The target here is a minimum direct gap of 3.198 eV for BaTiO3 (R3m), accepted within 0.010 eV. Runs at different values of the biaxial strain in the (0001) plane are calculated with r2SCAN in VASP 6.6.1 until one meets it. No run can be made at settings other than 0, +0.5, +1 and +1.5 %.

A first run is made at +0.5 %. It gives 3.122 eV. That is lower than needed. To find out which way to go, a second run is made at 0 %, with the result 3.060 eV. From the last two runs, a linear estimate puts the target at about +1.11 %. The run is made at +1 %, the nearest available setting, and gives 3.177 eV. Since the result moved toward the target but fell short, the next setting is +1.5 %, further in the same direction. It gives 3.230 eV. At this point the search stops with no match. The results for +1 % and +1.5 % enclose the target of 3.198 eV, but both lie outside the tolerance, and no setting exists between them. The closest result belongs to +1 %, which gives 3.177 eV. A straight line through the two results meets the target at about +1.20 %.